**Matching a required ionisation energy within a set of films that contain arsenic**

Which of 8 films that contain arsenic has an ionisation energy of 4.831 eV, within 0.030 eV? This was determined by calculating the ionisation energy of one candidate at a time in VASP 6.6.1 with MS2. All structures were relaxed with PBE before these calculations were carried out. Values of band gap known from earlier calculations are listed below for each candidate:

```
candidate        crystal structure                     film  band gap (eV)
AlGa2As3(11-20)               P3m1                    8.1 Å          1.295
Al2GaSbAs2(010)                  –  12 Å, Sb at the surface          0.800
Al2GaAs2P(010)                   –   12 Å, P at the surface          1.328
Al5As4P(11-20)                 R3m                    8.0 Å          1.521
In3AsP2(010)                  Imm2                   12.8 Å          1.029
AlGaIn2As4(010)                 Cm                   10.5 Å          1.055
CaCd2As2(11-20)              P-3m1                    8.9 Å          0.581
Al2GaAs3(010)                    –  12 Å, As at the surface          1.316
```

For films that contain arsenic, earlier results show that a larger band gap mostly goes with a higher ionisation energy. This was used to guide the choice.

A first calculation for CaCd2As2(11-20) yields 4.356 eV. Too low a value is obtained, so the search moves to a larger band gap. AlGaIn2As4(010), at 1.055 eV, gives 5.198 eV. A straight line through the last two results puts the target at a band gap of about 0.848 eV. Of the remaining candidates, Al2GaSbAs2(010) comes nearest (0.800 eV), and it gives 4.830 eV. The search therefore stops here, since this is the crystal that was sought.